### Search for a target elastic constant C12 among crystals of the NiAs type

Question: which of the 12 crystals of the NiAs type has an elastic constant C12 of 43.64 GPa, within 3.00 GPa? I calculate the elastic constant C12 with MACE-MPA-0 in MACE 0.3.16, one candidate at a time.

I collect the volume per atom of each candidate from earlier calculations in the table below.

```
candidate,volume per atom (Å³)
AlAs,18.55
PdSb,21.15
AlSb,23.68
AlRu,13.95
FePd,14.07
NbSe,17.57
PtSb,21.47
NiSb,17.75
NiPd,13.39
NiTe,18.74
PdS,16.69
NiS,13.47
```

In earlier results for crystals of the NiAs type, volumes per atom and elastic constants C12 mostly move in opposite directions, a larger volume per atom with a lower elastic constant C12. That guides which candidate I try.

Run 1 is NiTe, giving 79.51 GPa. Since the value is too high, I pick AlSb, whose volume per atom is larger at 23.68 Å³. Result: 42.43 GPa. This is the crystal sought. Search finished after two runs.